Crystals that contain sulfur: looking for a suitable effective electron mass

I looked for one of 10 crystals that contain sulfur with an effective electron mass of 0.125 mₑ within 0.010 mₑ, calculating the candidates one by one with mTASK in VASP. For the geometries, I used structures that had been relaxed with PBEsol beforehand. From earlier calculations, the band gap of each candidate is as follows:

```
candidate	structure	band gap (eV)
Ga2AgAuS4	I-4	1.512
Ga2AgAuS4	P222_1	1.481
Ga2AgAsSeS	C222_1	1.212
ZnAu2SiS4	I-4	1.875
Mg2Zn3CdS6	P31m	4.265
Zn3Al3As2PS3	Cm	3.214
LaNbS4	C2/c	0.977
Na6SeS2	I4/mmm	5.940
ZnAg2SiS4	I-4	3.346
GaAuS2	I-42d	0.828
```

Past results for crystals that contain sulfur show the band gap and effective electron mass rising together for the most part, with a larger band gap generally meaning a larger effective electron mass. That shaped the order of the search.

1. Zn3Al3As2PS3 was calculated first and gave an effective electron mass of 0.259 mₑ.
2. That is too high, so the next candidate had a smaller band gap: Ga2AgAsSeS, at 1.212 eV. It gave 0.151 mₑ.
3. Being above the target, this pointed towards a smaller band gap, so I took GaAuS2 next, with a band gap of 0.828 eV, and got 0.123 mₑ.

This crystal fits the target, so no further candidates needed checking.